I am looking for the biaxial strain in the (10-10) plane at which the density of AlGaPN (P3m1) comes to 3.946 g/cm³ (within 0.007 g/cm³), using PBEsol in Quantum ESPRESSO. For this question I am limited to the settings -3, -2, -1 and 0 %, and I cannot place runs between them.

My first calculation was at -2 %. The result is 3.903 g/cm³. The value so far was too low. Since stretching a crystal usually lowers its density, I moved to -3 %, on the side this points to, and obtained 3.951 g/cm³. This is within the tolerance, so I stopped the search after two runs.